Sought: the shear strain between [100] and [001] at which WMo3O12 (Pm) has a minimum direct gap of 2.245 eV, within 0.004 eV. Calculations with rev-vdW-DF2 in VASP 6.6.1. Only the settings 0, +1.8, +3.6 and +5.4 % are available for runs.

First run at +1.8 % gives 2.271 eV.
Too high, direction unknown from one run. Second run at +3.6 % gives 2.300 eV.
The last two runs, joined by a straight line, put the target near +0.2 %. At 0 %, the closest setting available: 2.245 eV.
The search is complete after three runs, as this result lies within tolerance.